Using PBEsol in Quantum ESPRESSO, I vary the biaxial strain in the (0001) plane until the density of InAlN2 (R3m) is 5.40 g/cm³ to within 0.01 g/cm³. My runs have to be done at one of -1, -0.5, 0, +0.5 and +1 %.

First setting tried: 0 %. Result: 5.48 g/cm³.

Result is too high. From physics, stretching a crystal usually lowers its density. Next I ran +1 %, and it gave 5.40 g/cm³. Good enough: the result is within tolerance, and I made two runs in total.